### Finding the biaxial strain in the (110) plane at which SrF2 (fluorite) has the desired volume per atom

For SrF2 (fluorite), the biaxial strain in the (110) plane is sought at which the volume per atom equals 15.82 Å³ to within 0.01 Å³. The calculations use PBEsol in the unnamed code. Runs may be made at -0.5, 0, +0.5 and +1 %. No other settings are possible.

Starting at 0 %, the result is 15.91 Å³.

The value obtained is too high. Physically, stretching a crystal usually gives it more volume. The search accordingly proceeds to -0.5 %, with a result of 15.82 Å³.

Since this is within the tolerance, the search is closed, having taken two runs in total.